At which pressure does the lattice parameter a of Si4Ge2SnC3 (P3m1) come to 3.461 Å, within 0.005 Å? Calculations with PBEsol in VASP answer this. For this exercise, the available settings are limited to 0, 2.5, 5 and 10 GPa.

The first run, at 5 GPa, gives 3.411 Å. So far the result is too low, and it is known that pressure usually shortens the lattice parameters. The search therefore continues with 0 GPa and obtains 3.464 Å.

At 0 GPa, with 3.464 Å, the target of 3.461 Å is met. The search took two runs. Exactly 3.461 Å corresponds, by interpolation between the runs, to about 0.28 GPa.